For Ti2AlN (P6_3/mmc), we look for the pressure that gives a mean nearest-neighbour distance of 2.201 Å, accepting a deviation of 0.003 Å. The runs are done with the unnamed plane-wave code at the PBEsol level. In this protocol, the allowed settings are fixed to 0, 5, 10 and 15 GPa. Intermediate settings cannot be run.

We start at 0 GPa and obtain 2.250 Å. Known from physics: pressure usually brings the atoms closer together. With the current value too high, the search moves to 10 GPa and obtains 2.214 Å. The last two runs, joined by a straight line, point to roughly 13.6 GPa. At 15 GPa, the nearest setting available, the result is 2.199 Å. Since this value is within the tolerance, we stop here, after three runs.

Below, the runs described in this section are listed in the order in which they were done.

| pressure (GPa) | mean nearest-neighbour distance (Å) |
|---|---|
| 0 | 2.250 |
| 10 | 2.214 |
| 15 | 2.199 |